The task is to find, among 13 crystals that contain zinc, one with a minimum direct gap of 1.8 eV, give or take 0.1 eV. Candidates are calculated one by one with HSE06 in the unnamed code. Each structure had first been relaxed with PBEsol, a separate method from that used for the calculations themselves. The candidates and their known values of mean atomic mass are these:

<table>
<tr><th>candidate</th><th>mean atomic mass (u)</th></tr>
<tr><td>Sr2ZnAsP (Cmc2_1)</td><td>69</td></tr>
<tr><td>NaZnP (P4/nmm)</td><td>40</td></tr>
<tr><td>SrZnSn2O6 (R3)</td><td>49</td></tr>
<tr><td>Mg3Zn2O5 (R-3m)</td><td>28</td></tr>
<tr><td>ZnO (wurtzite)</td><td>41</td></tr>
<tr><td>ZnSn5O6 (Cm)</td><td>63</td></tr>
<tr><td>MnZnO3 (R32)</td><td>34</td></tr>
<tr><td>ZnSiN2 (R3m)</td><td>30</td></tr>
<tr><td>MgZnSnO3 (P3m1)</td><td>43</td></tr>
<tr><td>Mg5Zn3Se8 (R3m)</td><td>59</td></tr>
<tr><td>ZnCd3HgTe5 (Cm)</td><td>124</td></tr>
<tr><td>ZnBeGeSnP4 (I-4)</td><td>49</td></tr>
<tr><td>ScZnInO4 (R3m)</td><td>41</td></tr>
</table>

For crystals that contain zinc, past results indicate that the mean atomic mass and the minimum direct gap tend to move in opposite directions. A higher mean atomic mass therefore points to a smaller minimum direct gap, which informs the next choice. We start with ZnSiN2, which gives 2.0 eV. Since the value is above the target, a crystal with a higher mean atomic mass comes next. NaZnP, whose mean atomic mass is 40 u, yields 1.8 eV. This is the crystal being sought, so the search ends here.